# Finding the biaxial strain in the (0001) plane at which Ni7Si4 (P-6m2) reaches a set density

This search looks for the biaxial strain in the (0001) plane at which the density of Ni7Si4 (P-6m2) equals 6.93 g/cm³ within 0.02 g/cm³. Each run is a PBEsol calculation in VASP 6.6.1. Runs are possible at -1.5, 0, +1.5 and +3 %, and at no settings outside this list.

My first run is at +3 % and gives 6.78 g/cm³. So far the result has been too low. Stretching a crystal usually lowers its density, which is why I chose +1.5 % for the next run. The result was 6.93 g/cm³. That is within the tolerance, so the search stops here.